A search of films with (10-10) faces for a target ionisation energy

The task is to find, among 10 films with (10-10) faces, a crystal whose ionisation energy is 5.8 eV, allowing a deviation of 0.1 eV. We calculate the candidates one after another with PBEsol in GPAW 26.7.0. All structures had been relaxed beforehand, using PBE.

For each candidate, the band gap is known from earlier calculations and is shown below.

| candidate | crystal structure | film | band gap (eV) |
|---|---|---|---|
| BeTe(10-10) | wurtzite | 13.8 Å | 1.94 |
| ScGa3N4(10-10) | – | 11 Å, Sc at the surface | 1.39 |
| CdTe(10-10) | wurtzite | 8.1 Å | 1.41 |
| ZnSe(10-10) | wurtzite | 3.5 Å | 2.42 |
| SiO2(10-10) | P3_121 | 15.9 Å | 2.51 |
| CsTlI2(10-10) | P-3m1 | 9.0 Å | 2.95 |
| Al5GaAs6(10-10) | P31m | 6.1 Å | 0.89 |
| LiCl(10-10) | – | 14 Å, Cl at the surface | 5.67 |
| Li4ICl3(10-10) | – | 14 Å, I at the surface | 3.38 |
| ZnS(10-10) | wurtzite | 10.0 Å | 2.14 |

Among films with (10-10) faces, a larger band gap has mostly gone together with a higher ionisation energy in earlier results. This helps us decide which candidate to try next.

For the first run we choose ScGa3N4(10-10), and obtain 3.6 eV. Since the value is too low, the next candidate should have a larger band gap. We take Li4ICl3(10-10) (3.38 eV) and find 5.7 eV. This crystal therefore meets the target of 5.8 eV, and the search is complete. It took two runs.